The biaxial strain in the (0001) plane at which ZnS (P6_3mc) reaches a chosen strain normal to the plane

Using Stillinger-Weber as run in LAMMPS, calculations are performed for ZnS (P6_3mc) at several values of the biaxial strain in the (0001) plane until its strain normal to the plane lies within 0.2 % of 2.0 %. It should be kept in mind that the runs are restricted to the settings -1.6, -0.8, +0.8 and +1.6 %.

The first calculation, at -0.8 %, gives 0.9 %.

A crystal that is stretched in a plane usually gets thinner across it, as is known from physics. With the current value too low, this fixes the side on which the next setting lies, and -1.6 % was therefore run. Its result was 2.0 %. With this result the target of 2.0 % is met within the tolerance, and the search ends.